### The band gap of crystals that contain gallium and the closest match to a target

Among 9 crystals that contain gallium, which one reaches a band gap of 3.7 eV within 0.1 eV? PBEsol calculations in the unnamed code test one candidate at a time. Earlier calculations give the shortest interatomic distance of each candidate:

| candidate | shortest distance (Å) |
|---|---|
| LaGaO3 (R-3c) | 1.97 |
| GaN (NiAs type) | 2.13 |
| GaAs (P4_2/mnm) | 2.44 |
| GaAs (Pm-3n) | 2.47 |
| GaN (rock salt) | 2.11 |
| GaNi3 (Cu3Au type) | 2.50 |
| Nb4GaSe8 (F-43m) | 2.43 |
| GaAs (rock salt) | 2.65 |
| GaSb (rock salt) | 2.85 |

For crystals that contain gallium, earlier results link a larger shortest interatomic distance to a smaller band gap in most cases. The choice of the next candidate follows this trend.

The calculation for Nb4GaSe8 comes first and yields 0.0 eV.

This is too low, so the next candidate has a smaller shortest interatomic distance: LaGaO3, at 1.97 Å. It gives 3.7 eV.

Its result meets the target of 3.7 eV within the tolerance, and the search among the crystals ends.